Silicon vacancies selected by defect formation energy

Among 8 silicon vacancies, one with a defect formation energy of 2.710 eV within 0.500 eV is sought. Candidates are calculated one after another using r2SCAN in VASP. Earlier calculations give the outward shift of the neighbours of each candidate, as listed in the following table.

| candidate | crystal structure | defect | mean outward shift of neighbours (Å) |
|---|---|---|---|
| Si5Ge3 | Cmm2 | Si vacancy (site 3 of 3), cell of 31 atoms | -0.2 |
| YRu2Si2 | I4/mmm | Si vacancy, cell of 24 atoms | -0.1 |
| MoSi4C5 | P3m1 | Si vacancy (site 1 of 4), cell of 39 atoms | 0.2 |
| Si3SnO8 | Cmmm | Si vacancy (site 2 of 2), cell of 23 atoms | 0.1 |
| TiCoSi | P-62m | Si vacancy (next to 3 Co and 6 Ti), cell of 26 atoms | -0.1 |
| Zr3SiO8 | P-43m | Si vacancy, cell of 47 atoms | 0.3 |
| Si6Ge5C | Cm | Si vacancy (site 3 of 4), cell of 35 atoms | -0.3 |
| PdPt3Si3Ge | Pm | Si vacancy (next to 2 Pd, 4 Pt and 2 Si), cell of 31 atoms | 0.0 |

Earlier results for silicon vacancies show that those with a larger outward shift of the neighbours mostly have a higher defect formation energy. This trend guides the choice of candidates. The initial calculation, for the Si vacancy in Si3SnO8, yields 14.057 eV. As the result exceeds the target, the next candidate has a smaller outward shift of the neighbours. This is the Si vacancy in Si6Ge5C, at -0.3 Å, which gives 2.164 eV. This is too low, so a crystal with a larger outward shift of the neighbours is taken next: the Si vacancy in Si5Ge3, whose outward shift of the neighbours is -0.2 Å. It gives 3.517 eV. The search ended without a match. The results so far and the rule that guided the search place the wanted crystal at an outward shift of the neighbours between -0.3 Å and -0.2 Å, but none of the untried candidates lies in that range. The closest result was that of the Si vacancy in Si6Ge5C, at 2.164 eV.